Finding the biaxial strain in the (0001) plane at which CdZnS2 (P3m1) has a desired strain normal to the plane

The aim was to find the biaxial strain in the (0001) plane at which CdZnS2 (P3m1) attained a strain normal to the plane of 0.889 % within 0.200 %. Calculations were performed with PBE in ABINIT 10.8.3. Only the settings -2.4, -1.2, +1.2 and +2.4 % were available for the calculations.

At +1.2 %, the initial run resulted in −0.816 %. The next step followed from the fact that a crystal that is stretched in a plane usually gets thinner across it. Given that the value so far was too low, −1.2 % was evaluated and produced 0.818 %. This value fell within the tolerance, so the search was concluded after two runs.